## Target effective electron mass search across crystals of three elements

Which of 12 crystals of three elements reaches an effective electron mass of 0.35 mₑ, within 0.02 mₑ? We compute candidates one by one using rSCAN in GPAW. The band gaps of the candidates come from earlier calculations and are listed below.

| candidate | structure | band gap (eV) |
|---|---|---|
| AlGa2As3 | I-4m2 | 1.35 |
| YGaO3 | P6_3/mmc | 3.07 |
| KLi7O4 | P-43m | 4.55 |
| B3Sb2As | P3m1 | 0.87 |
| TaCu3Te4 | P-43m | 1.31 |
| ScInN2 | P4/mmm | 1.03 |
| Ag2GeS3 | Cmc2_1 | 0.88 |
| Mg3AsP | Cmme | 0.84 |
| Al2CS | P3m1 | 2.04 |
| CaHfO3 | cubic perovskite | 4.25 |
| Cd4H5F3 | P-43m | 1.28 |
| YAlP2 | P3m1 | 1.65 |

Among crystals of three elements, a larger band gap mostly goes with a larger effective electron mass, according to earlier results. The search uses this to pick candidates.

1. Starting candidate Ag2GeS3. Result: 0.17 mₑ.
2. Below target, so a larger band gap is next: YAlP2 (1.65 eV) gives 0.57 mₑ.
3. The linear estimate from the last two results points to a band gap near 1.23 eV. The closest remaining candidate is Cd4H5F3, at 1.28 eV. Result: 0.34 mₑ.

The result meets the target of 0.35 mₑ, so this crystal is the answer.